The aim is to find the biaxial strain in the (001) plane at which the mean nearest-neighbour distance of Al8Si3C3 (Cm) reaches 2.167 Å, within 0.002 Å. This is determined from PBE calculations in VASP 6.6.1. Only the following settings can be computed: -2, -1, 0, +1 and +2 %.

The initial run is at 0 %. It gives 2.153 Å. So far the result is too low. It is known that stretching a crystal usually moves its atoms apart. This points to +2 % as the next setting, and it gives 2.168 Å. This run is within the tolerance. No further settings are tried. An interpolation between the runs puts the exact value of 2.167 Å at about +1.87 %.